For N (C2/c), the pressure is sought at which the minimum direct gap equals 10.27 eV to within 0.05 eV. The runs were made in the unnamed code with HISS. Relaxation of the crystal structures was carried out earlier with rVV10. Runs are possible at 0, 2, 4, 6 and 8 GPa and at no other settings.

A first run was made at 2 GPa, giving 10.46 eV. As the value is too high and the direction could not yet be judged, a second run was carried out at 6 GPa. A value of 10.07 eV was obtained. A linear estimate from the last two runs places the target near 3.9 GPa. The closest available setting is 4 GPa, where 10.24 eV was obtained. The value is accepted, since it falls within the tolerance of the target. The search ends after three runs.